Tuning the mean nearest-neighbour distance of LaRu2Ge2 (I4/mmm) by biaxial strain in the (110) plane

Calculations with PBEsol, performed in the unnamed plane-wave code, are used to determine the biaxial strain in the (110) plane at which the mean nearest-neighbour distance of LaRu2Ge2 (I4/mmm) equals 2.5826 Å to within 0.0010 Å. Calculations are available only at the following settings: -2, -1, 0, +1 and +2 %.

The first run, at 0 %, gives 2.6032 Å. The result up to this point is too high. Given that stretching a crystal usually moves its atoms apart, the setting -1 % is examined next. It gives 2.5939 Å. A linear estimate from the last two runs places the target near -2.2 %. The closest setting available is -2 %, which yields 2.5826 Å. With this result inside the tolerance, the search is complete after three runs.

For reference, all runs discussed so far are collected below, in chronological order.

```
strain (%)  mean nearest-neighbour distance (Å)
0                                        2.6032
-1                                       2.5939
-2                                       2.5826
```